The task was to find the thickness of a film with (100) faces at which the mean nearest-neighbour distance of Nb2CN (Imm2) reached 2.104 Å, within 0.003 Å. This was answered with calculations using PBE in Quantum ESPRESSO. Runs could be carried out only at 4.5, 6, 7.5 and 9 Å.

The search began with a run at 7.5 Å and a result of 2.141 Å. Because the value was too high and one run could not tell the direction, the next run was placed at 9 Å. It gave 2.152 Å. The result moved further from the target, so the search switched direction to 6 Å, giving 2.114 Å. Going further in the same direction, we ran the calculation at 4.5 Å and obtained 2.102 Å. This met the requirement, and no further runs were made.